# Picking a crystal with a set maximum atomic spin moment from crystals of space group P6_3/mmc

Among 13 crystals of space group P6_3/mmc, we look for one with a maximum atomic spin moment of 1.96 μB, within 0.20 μB, calculating each candidate separately with PBE+U in VASP 6.6.1. Below, the volume per atom of each candidate is given as found in earlier calculations.

| candidate | volume per atom (Å³) |
|---|---|
| GdMg3AsP2 | 23.4 |
| CsRb2Mn2F9 | 18.5 |
| Ba2Eu2Al5 | 29.4 |
| Rb3ZnFe2F9 | 15.7 |
| Mg4ScCrO7 | 12.0 |
| Rb3Fe2F9 | 17.5 |
| BaSrV2O6 | 13.1 |
| Cs2RbCr2F9 | 19.0 |
| Rb3Ni2F9 | 16.7 |
| Cs2RbNi3F9 | 15.5 |
| Cs2KCo2F9 | 18.1 |
| Cs2KMn2F9 | 18.8 |
| Cs3Ni2F9 | 18.9 |

Earlier results indicate that, for crystals of space group P6_3/mmc, the maximum atomic spin moment is mostly larger where the volume per atom is larger. The choice of candidates follows this pattern.

For Cs2KCo2F9, the first candidate, the calculated maximum atomic spin moment is 3.23 μB.

The result lies above the target. The next candidate therefore has a smaller volume per atom: Cs2RbNi3F9, at 15.5 Å³, which gives 1.83 μB.

This is the crystal that was sought, and no further candidates need to be checked.